### A search of crystals that contain gadolinium for a given maximum atomic spin moment

We seek, among 9 crystals that contain gadolinium, a crystal whose maximum atomic spin moment is 7.124 μB to within 0.010 μB. Each candidate is calculated in turn using r2SCAN in the unnamed plane-wave code. Earlier calculations give the following values of volume per atom for the candidates.

```
candidate           volume per atom (Å³)
GdTaO4 (P2/c)                     12.629
Gd2GaAu2P (P-6m2)                 21.251
GdLuIn2 (Heusler)                 25.936
Gd3YSc4O12 (Pm)                   12.448
GdYSc2O6 (Pmn2_1)                 12.382
Gd4BiSbC4 (P4/mmm)                20.771
GdGaO3 (R3c)                      11.195
GdCd (CsCl type)                  26.550
GdAl7Au3 (R-3c)                   17.939
```

For crystals that contain gadolinium, earlier results indicate that the maximum atomic spin moment is mostly larger where the volume per atom is larger. The choice of candidates follows this trend. Start with GdTaO4. The result is 6.871 μB. This is too low, so a crystal with a larger volume per atom is tried next: Gd2GaAu2P, whose volume per atom is 21.251 Å³. It gives 7.124 μB. The result meets the target of 7.124 μB, so this is the crystal that was looked for.